# Which of the crystals that contain germanium has the wanted band gap

This part records a search among 10 crystals that contain germanium for a band gap of 1.166 eV, within 0.070 eV. Each candidate was calculated on its own with PW91 in PySCF 2.15.1. All structures come from an earlier relaxation with PBE, and I used them as they were.

The table below gives the known mean atomic mass of every candidate.

| candidate | structure | mean atomic mass (u) |
|---|---|---|
| Ge3Sn | P-4m2 | 84.1 |
| GeSb | zinc blende | 97.2 |
| Ge2SnTe3 | Cm | 107.8 |
| ZrGeO4 | Cmmm | 38.0 |
| RbKAl2Ge2O8 | P3 | 32.3 |
| Ta2NbGe6 | C222 | 99.0 |
| GeC | zinc blende | 42.3 |
| Si4Ge5Pb | I-4m2 | 68.3 |
| GeSn3O8 | C2/m | 46.4 |
| Pt2SiGe | P4/mmm | 122.7 |

Earlier results show that, among crystals that contain germanium, a higher mean atomic mass mostly goes with a smaller band gap. This guided which candidate I tried next.

First I calculated Si4Ge5Pb and got 0.000 eV. Since the result was too low, the next candidate needed a lower mean atomic mass. I chose ZrGeO4, with 38.0 u, and got 1.191 eV. With this result within the tolerance, the search is over after two runs, and this is the crystal I was after.